This section identifies which of 17 crystals that contain scandium reaches a band gap of 1.579 eV to within 0.100 eV. Each candidate is calculated in turn with PBE in VASP.

The formation energy of each candidate is known from earlier calculations and is listed below.

```json
[
  {"candidate": "Sc3InN4", "structure": "P4/mmm", "formation energy (eV/atom)": -1.326},
  {"candidate": "Sc2GeSe2S2", "structure": "Imm2", "formation energy (eV/atom)": -1.254},
  {"candidate": "Sc2TaNbRu4Si4", "structure": "Pm", "formation energy (eV/atom)": -0.763},
  {"candidate": "Li2ScTaCo4", "structure": "R-3m", "formation energy (eV/atom)": -0.008},
  {"candidate": "Sc5Zr3Si8", "structure": "C2", "formation energy (eV/atom)": -0.867},
  {"candidate": "Sc4In2BN7", "structure": "Imm2", "formation energy (eV/atom)": -0.671},
  {"candidate": "Sc2GaInO6", "structure": "R32", "formation energy (eV/atom)": -2.553},
  {"candidate": "Sc2Al3GaN6", "structure": "P-1", "formation energy (eV/atom)": -1.134},
  {"candidate": "Sr2ScTaO6", "structure": "Pmm2", "formation energy (eV/atom)": -3.147},
  {"candidate": "ScNbB4", "structure": "Pmmm", "formation energy (eV/atom)": -0.897},
  {"candidate": "Sc6GaN7", "structure": "Immm", "formation energy (eV/atom)": -1.618},
  {"candidate": "ScAlN2", "structure": "Pna2_1", "formation energy (eV/atom)": -1.504},
  {"candidate": "Sc3AlIn2N6", "structure": "C2/m", "formation energy (eV/atom)": -0.960},
  {"candidate": "Sc6Cr2CN", "structure": "Fm-3m", "formation energy (eV/atom)": -0.321},
  {"candidate": "YSc4AlN6", "structure": "C2", "formation energy (eV/atom)": -1.651},
  {"candidate": "Sc2CrFeO6", "structure": "R3", "formation energy (eV/atom)": -2.558},
  {"candidate": "Sc2AlAs3", "structure": "Immm", "formation energy (eV/atom)": -0.901}
]
```

Earlier results for crystals that contain scandium show that those with a higher formation energy mostly have a smaller band gap. This guides the choice of candidates.

1. As the first candidate, Sc2CrFeO6 has a band gap of 0.497 eV.
2. Since the result falls short of the target, the next candidate has a lower formation energy. This is Sr2ScTaO6 (-3.147 eV/atom), which gives 1.581 eV.

This crystal is therefore the one sought, found after two runs.